# Matching the static permittivity of Sr2TaGaO6 (I4/m) to a goal through the biaxial strain in the (001) plane

We want to find the biaxial strain in the (001) plane at which Sr2TaGaO6 (I4/m) has a static permittivity of 29.51, give or take 0.30. To find it, we run PBE calculations in VASP 6.6.1. The available settings are limited to -1, -0.5, 0, +0.5 and +1 %.

The first calculation is done at 0 %. It comes out at 30.78.
Too high so far. To see which way the value moves, we make a second run at +0.5 %, which gives 32.70.
Drawing a straight line through the last two results, we expect the target near -0.33 %. We take the closest available setting, -0.5 %, and get 29.48.
The result falls within the tolerance, so the search is finished after three runs.

The following table gathers every run described so far, listed in the order they were made.

<table>
<tr><th>strain (%)</th><th>static relative permittivity</th></tr>
<tr><td>0</td><td>30.78</td></tr>
<tr><td>0.5</td><td>32.70</td></tr>
<tr><td>-0.5</td><td>29.48</td></tr>
</table>